At which biaxial strain in the (111) plane does the band gap of BaSnO3 (cubic perovskite) come to 0.648 eV, within 0.030 eV? We answer this with calculations using PBE in Quantum ESPRESSO 7.5. Only the settings -1.5, 0, +1.5 and +3 % were available for the calculations.

Our first run is at 0 %, and it comes out at 0.426 eV. This is too low, but a single point does not show the direction, so we make a second run at +1.5 %. The result is 0.147 eV. A linear estimate from the last two runs puts the target near −1.2 %, so we run at −1.5 %, the closest setting available, and get 0.646 eV. Since the result now agrees with the target within the tolerance, no further runs are needed.